Using LDA in Quantum ESPRESSO, I searched 12 crystals of space group I4/mmm for a formation energy of -1.69 eV/atom, within 0.10 eV/atom, one calculation at a time. The table below lists the mean nearest-neighbour distance for every candidate, taken from earlier calculations.

\begin{tabular}{lr}
\hline
candidate & mean nearest-neighbour distance (Å) \\
\hline
Ba2ScGaO4F2 & 2.147 \\
Sc2GaN3 & 2.135 \\
HfAu2 & 2.845 \\
La2Hf3Ag2O10 & 2.070 \\
La2Ti3Ag2O10 & 1.977 \\
Fe2Ni & 2.408 \\
TaAu2 & 2.789 \\
KNa2BN2 & 1.949 \\
NbAu2 & 2.795 \\
La2Zr3Ag2O10 & 2.078 \\
V2Ga & 2.526 \\
Ti2Cd & 2.770 \\
\hline
\end{tabular}

Earlier results offer a useful hint for crystals of space group I4/mmm. Those with a larger mean nearest-neighbour distance mostly also have a higher formation energy, so I chose with that in mind. I started with V2Ga, which gives -0.23 eV/atom. That is too high, so next comes a crystal with a smaller mean nearest-neighbour distance: Sc2GaN3, with 2.135 Å. It gives -1.62 eV/atom. That meets the target of -1.69 eV/atom, so this crystal is the one.